## Which biaxial strain in the (010) plane brings WMoN2 (Pmm2) to the wanted mean nearest-neighbour distance

Here is how I looked for the biaxial strain in the (010) plane that brings the mean nearest-neighbour distance of WMoN2 (Pmm2) to 2.2057 Å, within 0.0010 Å. All runs used PBE in VASP. Only 0, +1.5, +3 and +4.5 % are available as settings for these runs.

Starting at 0 %, the calculation gave 2.1789 Å. With the current value too low, and given that stretching a crystal usually moves its atoms apart, the sensible next step was +3 %. It produced 2.1960 Å. A straight line through the last two runs reaches the target at about +4.7 %. The nearest setting available is +4.5 %, which gave 2.2059 Å. Since that falls inside the tolerance, no further runs were needed. In total it took three runs.